Which of these 13 crystals that contain strontium has a Debye temperature of 170.19 K, within 10.00 K? We find out by running SevenNet-l3i5 in SevenNet on one candidate at a time.

Here is the volume per atom for each candidate, taken from earlier calculations.

| candidate | structure | volume per atom (Å³) |
|---|---|---|
| SrCaHf2O6 | Imm2 | 13.503 |
| SrMgC2O6 | Pmc2_1 | 11.710 |
| Sr2AsF | P4/mmm | 26.527 |
| SrMnWO6 | P312 | 13.891 |
| BaSr2Hf3O9 | P4/mmm | 14.411 |
| Sr3Zr2SnO9 | P4/mmm | 14.511 |
| BaSr3Cl4F4 | I4mm | 21.459 |
| Sr2RuSnO6 | C2/m | 13.269 |
| BaSrCdP2 | Cmc2_1 | 29.134 |
| SrCd | CsCl type | 33.942 |
| SrBi2O6 | P-31m | 16.732 |
| Sr2ZrNbO6 | P4/mmm | 14.216 |
| Sr2Cu2SeSF2 | P4mm | 17.911 |

Among crystals that contain strontium, a larger volume per atom mostly goes with a lower Debye temperature, judging by earlier results. That guides our choice here.

1. First up is Sr2AsF. It comes out at 250.26 K.
2. That lands too high. We choose BaSrCdP2, which has a larger volume per atom of 29.134 Å³, and get 230.05 K.
3. The result is above the target, so we go for a larger volume per atom. With SrCd, at 33.942 Å³, we get 174.78 K.

This crystal meets 170.19 K, and we need to look no further.